We now seek, among 12 crystals that contain sulfur, a crystal with an elastic constant C33 of 42.94 GPa, allowing 1.00 GPa. The elastic constant C33 is obtained with PBE+D3(BJ) in the unnamed code for one candidate after another.

We begin from the volume per atom of the candidates, available from earlier calculations and listed below.

| candidate | structure | volume per atom (Å³) |
|---|---|---|
| Sn2TeSeS2 | P3m1 | 25.30 |
| HfSeS | P-3m1 | 22.94 |
| Mo4Te3Se3S2 | P3m1 | 20.63 |
| ReTeS | R3m | 20.07 |
| Mo4Te3Se4S | P3m1 | 20.97 |
| In8Se5S3 | P3m1 | 28.13 |
| HfTeS | P6_3mc | 25.23 |
| Al2SeS | P-3m1 | 22.96 |
| Mo2TeSeS2 | R3m | 19.38 |
| BiSbSeS2 | R3m | 25.39 |
| GaIn3Se3S | P3m1 | 27.31 |
| TaWSeS3 | P3m1 | 18.68 |

In earlier results for crystals that contain sulfur, the crystals whose volume per atom is larger mostly have an elastic constant C33 that is lower. This trend guides the choice.

The search starts with Mo4Te3Se4S. Its elastic constant C33 is 66.60 GPa. Too high. Following the rule of thumb, we choose BiSbSeS2, whose volume per atom of 25.39 Å³ is larger, and find 43.03 GPa. Since the result is within the tolerance, the search has found its crystal.